Reaching a chosen density in MgZnF4 (I4_1/amd) by adjusting the pressure

The target is a density of 4.53 g/cm³ (within 0.01 g/cm³) for MgZnF4 (I4_1/amd). Calculations with PBE+D3 in SIESTA locate the required pressure. Within this study, simulations are restricted to 0, 2.5, 5 and 7.5 GPa.

A first calculation at 7.5 GPa returns 4.62 g/cm³.

At this stage the result is too high. It is known that pressure raises the density. The search therefore moves to 5 GPa, which yields 4.53 g/cm³. This lies within the tolerance of the target, so the search ends after two runs.